Selecting from crystals of three elements by band gap

Using rVV10+U in VASP 6.6.1, the band gap is calculated candidate by candidate until one of the 11 crystals of three elements comes within 0.10 eV of 2.76 eV. For the crystal structures, a prior relaxation with PBEsol was used. For each candidate, the table gives the mean atomic mass, which is known beforehand.

```
candidate	structure	mean atomic mass (u)
ScBiO3	R3m	60.39
Cs2MnF6	Fm-3m	48.31
ZrHfO4	I4_1/a	55.62
TiBiO3	R3m	60.97
BiFeO3	R3m	62.56
Na2MnF6	Fm-3m	23.88
HfTiO4	I4_1/a	48.39
Rb2MnF6	Fm-3m	37.76
K2MnF6	Fm-3m	27.46
Mn2SeO	P-4m2	51.21
AlBiO3	R3m	56.79
```

Earlier results for crystals of three elements show that those with a higher mean atomic mass mostly have a smaller band gap. This guides the choice of candidates.

1. First in line is TiBiO3, with a band gap of 0.00 eV.
2. The result falls short of the target. Moving to a lower mean atomic mass, the next candidate is Rb2MnF6 (37.76 u), which gives 3.65 eV.
3. Too high. The search turns to HfTiO4, whose mean atomic mass of 48.39 u is higher, and finds 3.53 eV.
4. The result exceeds the target. Moving to a higher mean atomic mass, the next candidate is ZrHfO4 (55.62 u), which gives 4.36 eV.
5. This does not fit the rule of thumb: the result for ZrHfO4 is further from the target, showing that mean atomic mass alone does not settle it. The search continues. With the result too high, ScBiO3 follows, having a higher mean atomic mass of 60.39 u. It gives 2.78 eV.

The search ends here, since this crystal meets the target of 2.76 eV.